Calculations with SevenNet-l3i5 in SevenNet 0.13.0 determine at which share of Ga replaced by Al the longitudinal speed of sound of Ga6PN5 (Cm) comes to 9.277 km/s within 0.200 km/s. The available settings are limited to 0, 33.3, 50, 83.3 and 100 %.

The first run, at 0 %, gives 6.364 km/s. Because the first run already sits at the end of the available range and its result is too low, the search continues on the one remaining side with 50 %, which yields 7.447 km/s. The direction is right but the step too small, so the next run uses 100 % and gives 9.399 km/s. This satisfies the tolerance, and the search concludes.

The table below lists all runs described above in the order in which we performed them.

```
share replaced (%)  longitudinal speed of sound (km/s)
0                                                6.364
50                                               7.447
100                                              9.399
```